# Tuning the minimum direct gap of In6TeSe4S (Cm) by biaxial strain in the (001) plane

At which biaxial strain in the (001) plane does the minimum direct gap of In6TeSe4S (Cm) come to 0.92 eV, within 0.03 eV? We answer this with calculations using optB88-vdW in CP2K. Before these calculations, we relax the crystal structures with PBE+D3(BJ). The setup permits runs at -3.6, -2.4, -1.2 and 0 %. No intermediate or further settings enter the calculation.

Starting at 0 %, we find 0.74 eV. With the first setting at the edge of the range and its value too low, the search has only one direction to go. It proceeds to -2.4 %, which gives 1.05 eV. Drawing a straight line through the last two results, we expect the target at about -1.4 %. The run at -1.2 %, the nearest setting, yields 0.90 eV. The result meets the target of 0.92 eV within the tolerance, so the search stops here.